Search among 14 crystals that contain aluminium for a formation energy of -1.0927 eV/atom, tolerance 0.1000 eV/atom. Each candidate run separately with SevenNet-0 in SevenNet 0.13.0.

Known from earlier runs: the volume per atom of each candidate. See the table.

```
candidate     structure  volume per atom (Å³)
Zn3AlGaO6           R3m                11.241
NbAlC            P4/nmm                12.911
Al2InN3          Cmc2_1                12.143
AlIn2Sb2As           Cm                31.885
AlIn3C2O2          P3m1                15.783
La2ScAl3O9         Cmmm                10.631
LaScAlBiO6          I-4                12.179
LaAl3Hg            I4mm                22.148
La2LuAl3O9         Cmmm                10.690
YAl4BN6            P3m1                10.951
LiAlO2         P4_12_12                10.833
AlAs        zinc blende                23.497
ZrAlW2C4           C2/m                11.057
Y3Al2N5            Immm                12.557
```

For crystals that contain aluminium, a larger volume per atom mostly goes with a higher formation energy. That is from earlier results. We use it to pick the next candidate.

Began with LaAl3Hg, which gives -0.4121 eV/atom. Over target, so smaller volume per atom next. Candidate AlIn3C2O2, volume per atom 15.783 Å³. Result: -0.2774 eV/atom. Wrong direction with AlIn3C2O2, despite its volume per atom. Keep searching. Over target, so smaller volume per atom next. Candidate ZrAlW2C4, volume per atom 11.057 Å³. Result: -0.1705 eV/atom. ZrAlW2C4 breaks the trend. Cannot rely on volume per atom alone. Search goes on. Over target, so smaller volume per atom next. Candidate La2ScAl3O9, volume per atom 10.631 Å³. Result: -3.1889 eV/atom. This is below the target, so a crystal with a larger volume per atom is next: YAl4BN6, with 10.951 Å³. It gives -1.0923 eV/atom. So this crystal meets the target of -1.0927 eV/atom. Search finished after five runs.